Calculations with r2SCAN in VASP are used to find the biaxial strain in the (0001) plane at which the mean nearest-neighbour distance of Hf5NbN6 (P-3m1) comes to 2.2280 Å, within 0.0008 Å. Runs are possible at -1, -0.5, 0, +0.5 and +1 % and at no other settings.

A first run was made at +1 %, giving 2.2449 Å. It is known that stretching a crystal usually moves its atoms apart. As the current value is too high, 0 % is chosen for the next run, and a value of 2.2368 Å is obtained.

According to a straight line through the last two points, the target lies at about −1.09 %. A run at the nearest setting, −1 %, yielded 2.2285 Å. The tolerance is met, so the search is ended here.